## Searching crystals that contain aluminium for a given Young's modulus

One of 12 crystals that contain aluminium is to be found whose Young's modulus is 189.98 GPa, to within 10.00 GPa. PBEsol calculations in the unnamed code treat one candidate at a time. Each candidate's formation energy, as found in earlier calculations, is given in the table.

| candidate | formation energy (eV/atom) |
|---|---|
| Al2Ga2InAs5 (Imm2) | −0.327 |
| AlGa2Sb3 (C222_1) | −0.120 |
| Al4SbAs3 (Cm) | −0.331 |
| Al7Sb2As4P (R3m) | −0.326 |
| TiAl2Ir (I-4m2) | −0.657 |
| AlIn2Fe3Co6 (Immm) | −0.062 |
| TiAl5Ir (P4/mmm) | −0.532 |
| Sc4AlGa2InN8 (P2/m) | −1.116 |
| BaAlSi (P-6m2) | −0.416 |
| Sc3Al2N5 (Immm) | −1.708 |
| V2AlN (P6_3/mmc) | −0.904 |
| Al6AsP5 (P3m1) | −0.551 |

Earlier results for crystals that contain aluminium show that those with a higher formation energy mostly have a lower Young's modulus. This guides the choice.

The search starts with Al6AsP5, which gives 113.94 GPa. The result is below the target. A lower formation energy is needed, so V2AlN (−0.904 eV/atom) comes next and gives 333.46 GPa. By a straight line through the last two points, the target lies near a formation energy of −0.673 eV/atom. TiAl2Ir, with −0.657 eV/atom, comes closest and gives 188.77 GPa. This matches the target of 189.98 GPa, so this crystal is the one sought. The search ends after three runs.